## The Debye temperature of crystals that contain aluminium and the choice of one crystal to match a target

The exercise asked which of 11 crystals that contain aluminium had a Debye temperature of 387.5 K, within 10.0 K. The Debye temperature was calculated with PET-OMat-S in UPET, one candidate at a time.

The known mean atomic mass of each candidate is given below.

```
candidate	structure	mean atomic mass (u)
Nb3AlAgMo3	Pmm2	87.68
TiAlCu6	Pmm2	57.02
NbAl2Ru3	P-3m1	75.01
AlGa3P2N2	P3m1	40.76
AlIn4Sb4As	Imm2	104.82
AlGaIn2BSb5	C2	94.60
La2AlFeO6	P4/mmm	45.66
TiAl2Pt	P4/mmm	74.23
Zr2MnAl	Heusler	66.09
AlMo3	Immm	78.71
Cr3Al2WC2	P3m1	52.23
```

For crystals that contain aluminium, earlier results indicated that a higher mean atomic mass mostly went with a lower Debye temperature. We used this to choose among the candidates.

1. The first candidate was NbAl2Ru3, whose Debye temperature came out as 471.4 K.
2. The last value exceeded the target, so Nb3AlAgMo3, with its higher mean atomic mass of 87.68 u, was calculated next, giving 321.9 K.
3. A straight line through the last two results put the target at a mean atomic mass of about 82.12 u. Of the remaining candidates, AlMo3 came nearest, at 78.71 u, and gave 428.7 K.

The search was closed after three runs. Based on what had been computed and on the rule that steered the choice of candidates, a mean atomic mass between 78.71 u and 87.68 u was expected for the wanted crystal. No untried candidate fell between those bounds. The result nearest to the goal was 428.7 K, obtained for AlMo3.